## Finding a crystal with a given formation energy among crystals that contain palladium

A crystal with a formation energy of −2.01 eV/atom, within 0.05 eV/atom, was sought among 10 crystals that contain palladium. The formation energy was calculated for one candidate after another with PBE+U in VASP 6.6.1. For each candidate, the mean atomic mass, which was known beforehand, is given in the following table.

| candidate | structure | mean atomic mass (u) |
|---|---|---|
| EuPd4C4 | P4_2/nmc | 69.5 |
| Gd2Pd2Bi | P4/mbm | 147.3 |
| CrPd2O4 | spinel | 47.0 |
| EuY3Pd4Ge4 | Pmmn | 94.6 |
| EuSc2PdSi3 | Pnma | 61.8 |
| Na3MnPdO4 | Cmcm | 32.7 |
| Eu3Pd7C2 | R-3m | 102.1 |
| VPd2O4 | P4_2/mbc | 46.8 |
| Co2PdF6 | Cmce | 37.6 |
| Eu3Pd4Ge4 | I-43m | 106.6 |

Earlier results for crystals that contain palladium show that those with a higher mean atomic mass mostly have a higher formation energy, and this was used to guide the choice of candidates.

The first candidate taken was EuY3Pd4Ge4, and its formation energy came out as −0.92 eV/atom.

The result exceeded the target, and Co2PdF6, whose mean atomic mass was 37.6 u, was chosen for its lower mean atomic mass. It gave −1.98 eV/atom.

This crystal is therefore the one that was looked for, and the search was ended there.